The question is at which biaxial strain in the (010) plane the density of Al3In2P4N (Cm) reaches 3.79 g/cm³, within 0.01 g/cm³. I answered it with MACE-MPA-0 calculations in MACE 0.3.16. Settings other than -2, -1, 0, +1 and +2 % cannot be run.

The first setting is -1 %. The result is 3.75 g/cm³. The value so far is too low. Since stretching a crystal usually lowers its density, the next run was -2 %, which gave 3.79 g/cm³. That is close enough to 3.79 g/cm³, so no further runs are needed.